## Pressure as a route to a target mean nearest-neighbour distance in LiCuCl2 (R-3m)

Calculations with PBE in CP2K are used to find the pressure at which LiCuCl2 (R-3m) has a mean nearest-neighbour distance of 2.4537 Å. A deviation of up to 0.0080 Å is accepted. Runs can only be done at 0, 3, 6, 9 and 12 GPa.

At 0 GPa, the first value is 2.5815 Å.

The current result is too high, and pressure usually brings the atoms closer together. The search therefore continues with 3 GPa, which gives 2.5329 Å.

A straight line through the last two points crosses the target at about 7.9 GPa. Of the available settings, 9 GPa is nearest. It gives 2.4528 Å.

That lies within the tolerance around the target of 2.4537 Å. The search stops here.